Which of 11 crystals that contain germanium has a minimum direct gap of 1.5 eV within 0.1 eV? Candidates calculated in turn with PBE using VASP.

Earlier calculations give the following mean nearest-neighbour distance for the candidates.

| candidate | structure | mean nearest-neighbour distance (Å) |
|---|---|---|
| GePSe3 | P2_1/c | 2.302 |
| ZrHfGe2O8 | Pmmm | 1.989 |
| Ge4SnTe4S | R3m | 2.827 |
| Ge6SnTe6Se | Cm | 2.821 |
| Zr2HfGeO8 | P-4m2 | 2.018 |
| Ge2SnTe2Se | Cm | 2.822 |
| GeSnO4 | P-4m2 | 1.938 |
| Zn2GeP2Cl2 | C2 | 2.309 |
| ScNbGe2O6 | Amm2 | 1.928 |
| ZnCdGeO4 | Pmma | 1.977 |
| Cd2SiGeO6 | R3 | 1.914 |

Among crystals that contain germanium, those with a larger mean nearest-neighbour distance have mostly had a smaller minimum direct gap in earlier results, so the search uses mean nearest-neighbour distance as a guide.

1. Began with ScNbGe2O6, which gives 2.9 eV.
2. Too high, so the search moves to a larger mean nearest-neighbour distance. Ge6SnTe6Se, with 2.821 Å, gives 0.5 eV.
3. This is too low, so the next candidate has a smaller mean nearest-neighbour distance: GePSe3, with 2.302 Å. It gives 1.5 eV.

That meets the target of 1.5 eV, so this crystal is the one looked for. Stopped after three runs.